### Finding the biaxial strain in the (10-10) plane that gives Zr5CuPb3 (P6_3/mcm) a chosen strain normal to the plane

In this example we want to find the biaxial strain in the (10-10) plane at which the strain normal to the plane of Zr5CuPb3 (P6_3/mcm) comes to -0.56 %, within 0.06 %. We answer this with calculations using PET-MAD-S 1.6 in UPET. Only -1, -0.5, +0.5 and +1 % are available as settings for the runs, and any answer must be chosen from among them.

We begin with a first run at +0.5 %, which gives -0.28 %. Because the current value is too high, we need to push it the other way. Here a basic physical fact helps: a crystal that is stretched in a plane usually gets thinner across it. Following it, we choose +1 % and obtain -0.57 %. That result is close enough to the target, -0.56 %, and the search ends after two runs. Between the runs, the value would pass through exactly -0.56 % at about +0.983 %, according to interpolation.